**Reaching a wanted lattice parameter a in Mg2GeSnP4 (I-4): a scan of the share of P replaced by As**

For Mg2GeSnP4 (I-4), the share of P replaced by As is varied until the lattice parameter a reaches 5.87 Å within 0.01 Å, with each run calculated by PBEsol in the unnamed plane-wave code. The choice is limited to 0, 25, 50, 75 and 100 %, because runs were possible only at these settings.

The search begins at 75 %, and the result there is 5.97 Å. This lies above the target. To find out which way to go, a second run is made at 100 %, and it gives 6.02 Å. A straight line through the last two runs reaches the target at about 25 %. The nearest available setting is 25 %, which gives 5.87 Å. The difference from the target is within the tolerance, and the search was complete after three runs.

The complete set of runs, in the order in which they were made, is shown in the table below.

| share replaced (%) | a (Å) |
|---|---|
| 75 | 5.97 |
| 100 | 6.02 |
| 25 | 5.87 |